Cd3SeS2 (Cm): finding the share of S replaced by Te that gives a chosen mean nearest-neighbour distance

We seek the share of S replaced by Te at which the mean nearest-neighbour distance of Cd3SeS2 (Cm) comes to 2.6684 Å, within 0.0090 Å. Each run is a calculation with r2SCAN in the unnamed code. Calculations can be run only at the settings 0, 25, 50, 75 and 100 %.

A first calculation at 25 % gives 2.6004 Å. The value falls short of the target. To learn the direction, we try 50 %, which gives 2.6287 Å.

The last two runs define a straight line. It meets the target at roughly 85 %, so the next run is at 75 %. The value is 2.6691 Å. At 75 %, the value of 2.6691 Å lies within the tolerance. The search ends after three runs.